### Notes on biaxial strain in the (10-10) plane and the target band gap of ZnCdSn2O6 (R3)

Goal for ZnCdSn2O6 (R3): find the biaxial strain in the (10-10) plane that gives a band gap of 1.295 eV, to within 0.005 eV. Runs are done in GPAW at the LDA level. Runs can be done only at -1.5, -0.75, 0, +0.75 and +1.5 %.

At +1.5 % the result is 1.252 eV. With the first run at the end of the range and the result too low, the search can only go one way. 0 % comes next and gives 1.327 eV. On a linear estimate the target lies at about +0.64 %. The closest setting that can be run is +0.75 %: 1.292 eV. That is within the tolerance of the target, so the search stops here.